# Finding the pressure at which Ba2ZrTiO6 (Pmm2) reaches a wanted density

At which pressure does the density of Ba2ZrTiO6 (Pmm2) reach 6.289 g/cm³, within 0.020 g/cm³? We answer this with MACE-MPA-0 calculations in MACE 0.3.16. Runs can be performed at 0, 3, 6, 9 and 12 GPa, but not at any intermediate setting.

We start at 0 GPa, which gives 5.836 g/cm³. So far the value is too low. We know that pressure raises the density, so the search continues with 6 GPa and obtains 6.082 g/cm³. By a linear estimate the target lies near 11.0 GPa. The nearest setting we can use is 12 GPa, which gives 6.295 g/cm³. That result meets the target of 6.289 g/cm³ within the tolerance, and we stop after three runs.